Finding the strain along [001] under uniaxial stress that gives Si9Sn (I-4m2) the wanted volume per atom

Goal: find the strain along [001] under uniaxial stress that brings the volume per atom of Si9Sn (I-4m2) to 21.22 Å³, give or take 0.01 Å³. Method: PBEsol, code: Quantum ESPRESSO. Runs are possible only at -1, -0.5, 0, +0.5 and +1 %.

We start at 0 % and get 21.26 Å³.

The value so far is too high. Since stretching a crystal usually gives it more volume, the next setting to try is −0.5 %, which gives 21.22 Å³.

That is within the tolerance, so the search ends here.